## Selecting among crystals that contain carbon by shear modulus

The aim is to identify one of 11 crystals that contain carbon with a shear modulus of 174.0 GPa, accurate to 6.0 GPa, and PET-OMAD-S calculations in UPET are carried out candidate by candidate. The table below lists the formation energy of each candidate, taken from earlier calculations.

| candidate | structure | formation energy (eV/atom) |
|---|---|---|
| Si2SnC | Pmm2 | 0.44 |
| Ti3CN2 | Immm | -1.67 |
| TiRuMo2CN | Imm2 | -0.37 |
| Ta5NbC6 | C2/m | -0.68 |
| Nb2VCN2 | I4mm | -0.97 |
| Si6GeC7 | R3m | -0.17 |
| Ti6AlInC2 | Pmma | -0.64 |
| ZrSi5C6 | R3 | -0.14 |
| Ti5NbAl2C4 | P3m1 | -0.81 |
| Ti2VCN2 | I4/mmm | -1.47 |
| SiSnC | Cm | 0.50 |

The choice of candidates was guided by earlier results for crystals that contain carbon, in which a higher formation energy is mostly accompanied by a lower shear modulus.

1. The search starts with Ta5NbC6, for which the calculation gives 153.5 GPa.
2. Too low a result leads next to Nb2VCN2, whose formation energy of -0.97 eV/atom is lower, and the calculation gives 152.2 GPa.
3. With Nb2VCN2 the search moves away from the target, which indicates that the formation energy alone does not decide the outcome. Since the target is undershot, the next candidate is Ti2VCN2, whose formation energy is lower at -1.47 eV/atom, and it returns 177.0 GPa.

The crystal thus satisfies the requirement, and the search concluded after three runs.